Which of the 8 sheets that contain antimony has an in-plane Young's modulus of 70.94 N/m, to within 1.00 N/m? Calculations with PET-OMAD-S in UPET 0.3.1 answer this, taking one candidate at a time. For each candidate, the mean nearest-neighbour distance is available from earlier calculations. The values are these:

```
candidate,mean nearest-neighbour distance (Å)
InBiSb2Te6,2.98
SnBiSbTe4,3.06
InSbTe3,2.96
GeSb2Te2Se2,2.84
Ge2Sb2S5,2.66
SnBiSbS4,2.76
SnBiSbSe4,2.88
GeSb2S4,2.63
```

For sheets that contain antimony, earlier results indicate that the in-plane Young's modulus is mostly lower where the mean nearest-neighbour distance is larger. The search uses this as a guide.

1. InSbTe3 is calculated first. Its in-plane Young's modulus is 40.72 N/m.
2. Since the value lies below the target, Ge2Sb2S5 is chosen for its smaller mean nearest-neighbour distance of 2.66 Å. It yields 96.35 N/m.
3. The value is above the target, which calls for a larger mean nearest-neighbour distance. SnBiSbSe4, at 2.88 Å, gives 52.90 N/m.
4. A straight line through the last two results puts the target at a mean nearest-neighbour distance of about 2.79 Å. Of the crystals left, SnBiSbS4 comes nearest, with 2.76 Å, and gives 60.43 N/m.

Search for 70.94 N/m: closed without a match. The mean nearest-neighbour distance sought lies between 2.66 Å and 2.76 Å, as inferred from the results so far and from the search rule. No remaining candidate lies in that interval. Best result: 60.43 N/m, for SnBiSbS4.